Suppose we want a crystal with a transverse speed of sound of 1.4 km/s, give or take 0.1 km/s, among 11 crystals of 5 elements. We calculate the transverse speed of sound of the candidates one by one with MACE-MPA-0+D3(BJ), using MACE. The table below gives the known mean atomic mass of each candidate.

```
candidate       structure  mean atomic mass (u)
YScSiGeO7              P1                 31.51
AlGa3In2Sb2As4         Cm                 84.08
ScAlGaInO6             Cm                 35.25
Al2AsCNO             R-3m                 28.48
Na2InH4ClO4        P4/nmm                 22.02
Sc2AlGaIn2N6           Pm                 41.69
In3Sb3Te4SeS4          Cm                 95.16
Cd2Bi2BrClO4           Pm                 82.21
Al2GaIn5Sb2P6          Pm                 70.45
LiTaNbAgO6             R3                 48.47
Lu2AlGaIn2N6           Pm                 63.36
```

For crystals of 5 elements, earlier results show that the mean atomic mass and the transverse speed of sound mostly move in opposite directions, so that a higher mean atomic mass goes with a lower transverse speed of sound. We used this trend to pick the next candidate.

We begin the search with Sc2AlGaIn2N6 and obtain a transverse speed of sound of 4.2 km/s. We need to bring the value down, so the next crystal should have a higher mean atomic mass. We pick In3Sb3Te4SeS4 (95.16 u) and get 1.4 km/s. With this result the crystal meets the requirement, and the search stops.